For TaReMo2S8 (P2/m), the pressure is varied until the lattice parameter a is 5.4903 Å within 0.0050 Å. All runs use r2SCAN+D3(BJ) in VASP. No settings other than 0, 1.5, 3 and 4.5 GPa are available for runs.

The search starts at 0 GPa, with a result of 5.5956 Å.

The value so far is too high. Since pressure usually shortens the lattice parameters, the next run uses 1.5 GPa, which gives 5.5569 Å.

Taking the last two runs as a straight line, the target falls at about 4.1 GPa. The closest setting available, 4.5 GPa, yields 5.4891 Å.

This meets the target within the tolerance. The search ends after three runs.